This memo records a search for the strain along [100] under uniaxial stress at which ZnCdO2 (P-4m2) reaches a volume per atom of 14.66 Å³, give or take 0.01 Å³. All runs use CHGNet 0.3.0 in the chgnet package. I can run the calculation at -1.5, -0.75, 0, +0.75 and +1.5 % and at no other setting.

My first setting was 0 %, which gives 14.60 Å³.

Status: the value is too low. From physics, stretching a crystal usually gives it more volume. I therefore ran +0.75 % next, which returned 14.63 Å³.

The straight line through the last two results meets the target at about +1.50 %. At +1.5 %, the closest setting, the result is 14.66 Å³.

This value is acceptable, and I stopped the search.

All runs from the steps above appear below in chronological order.

| strain (%) | volume per atom (Å³) |
|---|---|
| 0 | 14.60 |
| 0.75 | 14.63 |
| 1.5 | 14.66 |